# Adjusting the pressure to set the phonon-limited resistivity at 300 K of Pt (fcc)

Calculations with r2SCAN in the unnamed plane-wave code were made to find at which pressure the phonon-limited resistivity at 300 K of Pt (fcc) would come to 7.1 μΩ cm, with a tolerance of 0.2 μΩ cm. No settings other than 0, 5, 10 and 20 GPa could be used for the runs.

A first run was made at 0 GPa. It gave 10.5 μΩ cm. The first run used the extreme setting at one end of the available range, and its value was already too high. Only settings on one side of it could therefore bring the value down, and the next run used 10 GPa, which gave 8.4 μΩ cm. A linear estimate from the last two runs placed the target near 16.2 GPa. The run was made at the nearest available setting, 20 GPa, and gave 7.1 μΩ cm. With this value inside the tolerance, the search was complete after three runs.